Searching crystals with the rutile structure for a given density

Target: a density of 1.962 g/cm³, give or take 0.300 g/cm³. Candidates: 8 crystals with the rutile structure. Method: optB88-vdW in VASP 6.6.1, one crystal per run.

Known beforehand, the mean atomic mass of the candidates:

```
candidate  mean atomic mass (u)
SnO2                         50
Se2C                         57
GeO2                         35
CS2                          25
IrSe2                       117
CO2                          15
IrO2                         75
Te2C                         89
```

Among crystals with the rutile structure, a higher mean atomic mass has mostly gone with a higher density in earlier results, so the search uses that. The first crystal calculated is IrO2. Result: 11.332 g/cm³. Too high. So next a crystal with a lower mean atomic mass: CO2, whose mean atomic mass is 15 u. It gives 1.777 g/cm³. This is the crystal that was sought, with a value matching 1.962 g/cm³.